The density of W3Si5Ge (Fmm2) was calculated with UPET 0.3.1 at the PET-MAD-S 1.6 level for several values of the pressure, until a value of 11.100 g/cm³ was reached within 0.040 g/cm³. The available settings are restricted to 0, 4, 8, 12 and 16 GPa.

A first run at 0 GPa gave 10.359 g/cm³. The value obtained so far was too low. Since pressure raises the density, the search moved to 8 GPa, which gave 10.757 g/cm³.

A linear estimate from the previous two runs suggests 14.9 GPa. Accordingly, 16 GPa was chosen as the nearest available setting, yielding 11.102 g/cm³. With this value, the target is reproduced within the tolerance, and the search was terminated.